Which biaxial strain in the (0001) plane brings the mean nearest-neighbour distance of Si6SnC7 (R3m) to 1.8988 Å, within 0.0007 Å, can be answered with r2SCAN calculations in VASP, and that is what was done here. We can run the calculation at -2, -1, 0, +1 and +2 % and at no other setting.

At 0 %, the first result is 1.8930 Å. The value so far is too low, and since stretching a crystal usually moves its atoms apart, the next setting to try is +1 %, which gives 1.8961 Å. From a straight line through the last two runs, the target should be met at around +1.9 %. The closest setting is +2 %, and it gives 1.8988 Å. That is within the tolerance of the target, so the search stops here.